# Control of the volume per atom of NiPt2IrSi4 (Pm) by the biaxial strain in the (001) plane

Using PET-OMat-S in UPET, we determine the biaxial strain in the (001) plane at which NiPt2IrSi4 (Pm) attains a volume per atom of 13.94 Å³, to within 0.03 Å³. We compute this quantity only at -4.5, -3, -1.5 and 0 %.

A first calculation at 0 % gives 14.38 Å³.

With the current value too high, we turn to -3 %, because stretching a crystal usually gives it more volume. This run yields 13.93 Å³.

The result meets the tolerance, and no further runs are needed.

Interpolating between the runs places a value of exactly 13.94 Å³ at about -2.93 %.